The question is which biaxial strain in the (0001) plane gives MoSe2 (R3m) a volume per atom of 19.411 Å³, allowing a deviation of 0.040 Å³. I answer it with VASP 6.6.1, at the PBE+D3(BJ) level. I can only run calculations at the following settings: -3, -2, -1 and 0 %.

Beginning with 0 %, I get 19.696 Å³. Because stretching a crystal usually gives it more volume, a value that is too high tells me which side to search. I choose -2 % and obtain 19.152 Å³. On a straight line through the last two runs the target lies at about -1.0 %, so I go to -1 %, the nearest setting on offer. It gives 19.424 Å³. This is within the tolerance, so I stop here.